The density of states near the Fermi level of TiS (NiAs type) as a function of biaxial strain in the (0001) plane

For TiS (NiAs type), we seek the biaxial strain in the (0001) plane that brings the density of states near the Fermi level to 0.691 states/eV per atom, allowing a deviation of 0.006 states/eV per atom. The values come from FLEUR calculations with PW91. Geometries were taken from an earlier relaxation with LDA. Calculations are available at 0, +0.75, +1.5 and +2.25 % and at no other settings.

A first calculation is made at +1.5 % and returns 0.650 states/eV per atom. The value falls short of the target, but one run alone does not reveal which way the setting should change. A second run at +0.75 % gives 0.607 states/eV per atom.

Drawing a straight line through the two latest points, one expects the target at roughly +2.22 %. At +2.25 %, the nearest setting available, the calculation gives 0.693 states/eV per atom. This lies within the tolerance of the target, and the search ends after three runs.